Which of these 12 crystals of space group R-3m that contain fluorine has a volume per atom of 24.71 Å³, within 0.50 Å³? The volume per atom is calculated with PET-MAD-S 1.6 in UPET 0.3.1, one candidate at a time.

Here is the mean atomic mass of every candidate, known beforehand:

| candidate | mean atomic mass (u) |
|---|---|
| Cu2PF | 44.27 |
| SrCaF4 | 33.95 |
| BaSrCl2F2 | 55.64 |
| AgHF2 | 36.72 |
| Cs2ClF | 80.07 |
| La2CF | 77.21 |
| KYF4 | 34.00 |
| LiYF4 | 28.64 |
| NaYF4 | 31.31 |
| NaScF4 | 23.99 |
| CsRbF2 | 64.09 |
| Ca2SbF | 55.23 |

In earlier results for crystals of space group R-3m that contain fluorine, the ones with a higher mean atomic mass have mostly had a larger volume per atom too. We use this to pick the next candidate. First up is Cs2ClF. Its volume per atom comes out at 33.88 Å³. That is too high, so next comes a crystal with a lower mean atomic mass: Ca2SbF, at 55.23 u. It gives 24.86 Å³. That matches the target of 24.71 Å³, so the search ends here.